### Finding the biaxial strain in the (001) plane that gives HfTiAl4O10 (Amm2) a target density

At which biaxial strain in the (001) plane does the density of HfTiAl4O10 (Amm2) come to 4.73 g/cm³, within 0.01 g/cm³? Calculations with MACE-MPA-0+D3(BJ) in MACE 0.3.16 answer this. Results are available for -2.4, -1.2, 0, +1.2 and +2.4 %, and nowhere in between.

The search opens with a run at 0 %, which gives 4.81 g/cm³. The value so far is too high. Since stretching a crystal usually lowers its density, the next run uses +1.2 %, which gives 4.73 g/cm³. Since this lies within the tolerance of the target, no further runs are needed.